## Finding the strain along [100] under uniaxial stress that gives Zn2Hg2TeSe3 (Pm) a target mean nearest-neighbour distance

At which strain along [100] under uniaxial stress does the mean nearest-neighbour distance of Zn2Hg2TeSe3 (Pm) come to 2.5525 Å, within 0.0010 Å? To answer this, r2SCAN calculations are run in the unnamed code at several settings. The set of settings for which runs can be carried out is fixed to -2.4, -1.2, 0, +1.2 and +2.4 %.

The first run, at 0 %, gives 2.5575 Å. A result that is too high can be corrected with a known relation, namely that stretching a crystal usually moves its atoms apart. Following it, the search continues at −2.4 %, which gives 2.5473 Å.

A straight line through the last two runs reaches the target at about −1.2 %. The nearest available setting is −1.2 %, which gives 2.5521 Å. The search is complete after three runs, because this value is within the tolerance.